## Search over pressure for a target volume per atom in ZrHfTi2Si4 (Pmmm)

For ZrHfTi2Si4 (Pmmm), the goal is a volume per atom of 14.5 Å³ within 0.1 Å³, and the pressure that gives it is sought through PET-OMAD-S calculations in UPET 0.3.1. Runs are possible at 0, 3, 6 and 12 GPa only, so the answer has to be one of these settings.

The search begins at 0 GPa, with a result of 15.7 Å³. So far the result is too high, and because pressure lowers the volume per atom, the search moves to 3 GPa. There the calculation gives 15.3 Å³.

The direction was right, the distance not. At 6 GPa, further on, the result is 15.0 Å³. The last two runs, joined by a straight line, point to about 11.0 GPa. The run is made at 12 GPa, the nearest available setting, with a result of 14.4 Å³. The run at 12 GPa gives 14.4 Å³, which meets the target of 14.5 Å³, after four runs in all.

Below, the runs are collected in the order in which they were performed.

| pressure (GPa) | volume per atom (Å³) |
|---|---|
| 0 | 15.7 |
| 3 | 15.3 |
| 6 | 15.0 |
| 12 | 14.4 |